We search for the biaxial strain in the (0001) plane at which the Fermi velocity of Ti (hcp) equals 2.930 ×10⁵ m/s within 0.004 ×10⁵ m/s, using r2SCAN in the unnamed plane-wave code. Runs can only be done at -2.4, -1.6, -0.8 and 0 %. Nothing in between is available.

The first run, at 0 %, gives 3.017 ×10⁵ m/s.

With the first run at an extreme setting giving too high a value, there was only one way to go, and -1.6 % was run next, giving 2.965 ×10⁵ m/s.

A straight line through the last two runs reaches the target at about -2.68 %. The nearest available setting is -2.4 %, which gives 2.930 ×10⁵ m/s.

That is close enough to the target of 2.930 ×10⁵ m/s, so the search stops here after three runs.